We screen 12 crystals of space group P1 for a band gap of 2.377 eV, within 0.100 eV, calculating one candidate after another with r2SCAN in GPAW. The crystal structures were relaxed beforehand with PBE. The candidates, with their known mean atomic mass:

| candidate | mean atomic mass (u) |
|---|---|
| LiCuAgTeS3I | 66.13 |
| Al5GaWO12 | 30.55 |
| AlGaIn8As4P6 | 75.04 |
| TiSi2GeN4O2 | 26.47 |
| ZrHfTi2S8 | 51.83 |
| ScAl2Ga2N5 | 30.84 |
| ZrSi2GeN4O2 | 30.80 |
| NaLi7B4O10 | 12.49 |
| Ga4In4As3P5 | 69.86 |
| NiRuSiGe | 65.12 |
| ScInSiGeO7 | 33.86 |
| Zr3HfO8 | 48.35 |

For crystals of space group P1, earlier results show that a higher mean atomic mass mostly goes with a smaller band gap, and the choice of candidates follows this.

The search begins with NiRuSiGe, at 0.000 eV. Since the value falls short of the target, ScAl2Ga2N5 follows, with a lower mean atomic mass (30.84 u) and a result of 2.379 eV. With the target of 2.377 eV met within tolerance, this crystal ends the search. In total, two runs were made.